Using Stillinger-Weber in LAMMPS 22 Jul 2025, we looked for the share of Zn replaced by Cd at which the density of ZnSe (zinc blende) comes to 5.653 g/cm³, allowing a deviation of 0.020 g/cm³. Calculations are available only at 0, 25, 50, 75 and 100 %, so the answer is limited to these settings.

The search began at 100 %, where the value is 5.740 g/cm³. With the first run at an extreme setting giving too high a value, there was only one way to go, and 50 % was run next, giving 5.551 g/cm³. By a linear estimate from the last two results the target lies near 77 %, so the next run was at 75 %, the closest available, giving 5.649 g/cm³. The target, 5.653 g/cm³, is thus reached within the tolerance after three runs, and the search ends.